## GaInN2 (R-3m): the strain along [0001] under uniaxial stress that gives a chosen density

The question here is the strain along [0001] under uniaxial stress at which the density of GaInN2 (R-3m) comes to 8.02 g/cm³, within 0.01 g/cm³. It is answered by calculations with PBEsol in Quantum ESPRESSO. Calculations can be done at 0, +1, +2 and +3 % and at no other setting.

The search begins at 0 %, with a result of 8.07 g/cm³. It is known that stretching a crystal usually lowers its density. With the current value too high, the search continues at +2 %, which yields 7.97 g/cm³. The last two runs, joined by a straight line, point to about +1.0 %. At +1 %, the nearest setting available, the result is 8.02 g/cm³. With this value the target of 8.02 g/cm³ is met, and no further run is needed.